The task is to find the biaxial strain in the (001) plane at which SrO (rock salt) has a band gap of 4.88 eV, to within 0.01 eV. Calculations with HSE06@PBE, performed in GPAW, provide the answer. The crystal structures had been relaxed with PBEsol before these calculations. Calculations can be carried out only at the following settings: 0, +0.75, +1.5 and +2.25 %.

We begin at 0 % and obtain 5.02 eV. An initial value above the target, obtained at the limit of the range, left settings on only one side to try. Next was +1.5 %: 4.92 eV. The last two runs suggest, by a linear estimate, a setting of about +2.10 %. The closest one available is +2.25 %, and it yields 4.87 eV. This agrees with the target of 4.88 eV within the tolerance, which concludes the search after three runs.